Using the unnamed code with r2SCAN, the density is calculated for one candidate at a time, to find which of 15 crystals that contain calcium has a value of 9.17 g/cm³, within 0.10 g/cm³. The table below lists the known mean atomic mass for each of the candidates.

```
candidate	mean atomic mass (u)
Ca2TiNbO6 (P4/mmm)	31.7
Ca3Zr2HfN6 (C2/m)	47.1
Ba2Na4SrCaBi4 (C2/m)	110.9
CaLiGa (P-6m2)	38.9
CaC2 (C2/m)	21.4
CsCaBr3 (cubic perovskite)	82.5
CaAlGaSe4 (I-4)	64.7
Ca2SiO4 (P2_1/c)	24.6
Ca2ZnO3 (P-3m1)	32.3
CaAu2Sn2 (C2/m)	134.3
CaPbH4 (Pmn2_1)	41.9
CaSe (P6_3/mmc)	59.5
CaSn3SeS3 (P4/mmm)	71.4
Ca2Mg4TeS5 (C2/m)	38.8
CaHgF3 (R3c)	59.5
```

Among crystals that contain calcium, a higher mean atomic mass has mostly been found together with a higher density in earlier results, so this helped decide which candidate to try next. The search starts with CaLiGa, which gives 2.78 g/cm³. This is too low, so the next candidate has a higher mean atomic mass: Ba2Na4SrCaBi4, with 110.9 u. It gives 5.41 g/cm³. The value is too low. The next choice is therefore CaAu2Sn2, which has a higher mean atomic mass of 134.3 u, and its result is 9.13 g/cm³. CaAu2Sn2 reaches the target, with a value of 9.13 g/cm³. In total, three runs were needed.